## Mean nearest-neighbour distance of SnPb4S5 (Immm) as a function of shear strain between [100] and [001]

This section determines, by r2SCAN calculations in VASP, the shear strain between [100] and [001] that brings the mean nearest-neighbour distance of SnPb4S5 (Immm) to 2.8553 Å within 0.0050 Å. Runs can be performed at 0, +2.25, +4.5 and +6.75 %, and at no other setting.

At 0 % the calculation yields 2.9552 Å. With +2.25 %, the next run gives 2.9233 Å. This setting was chosen because the first run, made at the outermost available setting, gave a value above the target, which leaves settings on one side only. From the last two runs a linear estimate gives about +7.0 %, so the next run is at +6.75 %, the nearest setting to it. It returns 2.8586 Å. The tolerance is met, and no further runs are needed. The search took three runs.